## Finding the biaxial strain in the (001) plane that gives Ti4TaW3C4 (Cm) a chosen density

We vary the biaxial strain in the (001) plane for Ti4TaW3C4 (Cm). The goal is a density of 10.389 g/cm³, within 0.020 g/cm³. The calculations use PBEsol in VASP. Only a fixed set of settings is available. These are 0, +1, +2 and +3 %.

The first setting tried is +1 %. It yields 10.600 g/cm³. The result so far is too high. We know that stretching a crystal usually lowers its density. So the next run uses +3 %. It gives 10.382 g/cm³. The tolerance is met. The search took two runs in total.